## Which crystal to pick among crystals that contain indium for a target Young's modulus

Using PET-OMAD-S+D3(BJ) in UPET 0.3.1, the Young's modulus was calculated for one candidate at a time, to find which of 12 crystals that contain indium reaches 77.00 GPa, within 8.00 GPa. The table lists the formation energy of the candidates, as obtained in earlier calculations.

| candidate | formation energy (eV/atom) |
|---|---|
| GaInBN3 (Cm) | −0.46 |
| Ga6InN7 (R3m) | −0.55 |
| YSc2In2N5 (R3m) | −1.24 |
| Ga4InP5 (I-4m2) | −0.32 |
| GaInN2 (R-3m) | −0.08 |
| AlGa3In2Sb2As4 (C2) | −0.13 |
| AlGaInN3 (P2_1) | −0.77 |
| Ga3In2P5 (R3m) | −0.25 |
| Sc2GaIn2N5 (R3m) | −0.89 |
| ScGa2In3N6 (C2/m) | −0.39 |
| Ga2In3AsP4 (Imm2) | −0.21 |
| InCuTe2 (I-42d) | −0.12 |

Earlier results for crystals that contain indium show that those with a higher formation energy mostly have a lower Young's modulus. This guides the choice of the next candidate.

1. Starting with GaInBN3, the calculated Young's modulus is 169.29 GPa.
2. Above the target, so the search turns to a higher formation energy. For InCuTe2, with a formation energy of −0.12 eV/atom, the result is 48.08 GPa.
3. The last two results, joined by a straight line, suggest a formation energy of about −0.20 eV/atom. The nearest candidate still available is Ga2In3AsP4 at −0.21 eV/atom. It gives 85.28 GPa.
4. Since the value is too high, the next candidate should have a higher formation energy. That is AlGa3In2Sb2As4, at −0.13 eV/atom, and it yields 68.13 GPa.

After four runs, the search stops without a match. Going by the results so far and the rule that guided the search, the crystal we want should have a formation energy between −0.21 eV/atom and −0.13 eV/atom, but none of the candidates not yet computed falls in that range. The closest result came from Ga2In3AsP4, at 85.28 GPa.